Calculations with GLLB-SC in GPAW 26.7.0 were run to find the biaxial strain in the (001) plane that brought the minimum direct gap of SrTe (rock salt) to 4.121 eV within 0.008 eV. All calculations used structures previously relaxed at the PBEsol level. The available runs covered -0.8, 0, +0.8 and +1.6 %, and nothing in between or beyond.

The search started at 0 %, which gave 4.043 eV.

This was too low. With only one run, the direction was not yet known, so a second run was made at +1.6 %. It gave 4.122 eV.

That value lay within the tolerance, and the search was closed.